### The mean nearest-neighbour distance of LiCoO2 (R-3m) as a function of thickness of a film with (11-20) faces, and where it hits the target

We look for the thickness of a film with (11-20) faces that brings the mean nearest-neighbour distance of LiCoO2 (R-3m) to 1.9266 Å, within 0.0020 Å, calculating each setting with CHGNet 0.3.0 in the chgnet package. Only the settings 4.3, 5.7, 7.1 and 8.5 Å are available, so the search is limited to these values.

The search opens with a run at 4.3 Å, which gives 1.8801 Å. The value from the first run, made at the extreme setting, is too low. With only one direction left, we take 7.1 Å next. The result is 1.9177 Å. This moved in the right direction, though not far enough. The next run is further on, at 8.5 Å, and gives 1.9255 Å. This meets the target of 1.9266 Å within the tolerance. The search is complete.